At which share of Sn replaced by Ge does the volume per atom of KAu4Sn2 (I4/mcm) reach 23.7 Å³, within 0.1 Å³? Calculations with PBE in VASP answer the question. Calculations are available only at 0, 25, 50, 75 and 100 %.

Starting at 75 %, the result is 23.2 Å³. Too low so far. A second run at 50 % is needed to see which way to go, and it gives 23.7 Å³. The target is reached within the tolerance, and the search finishes here.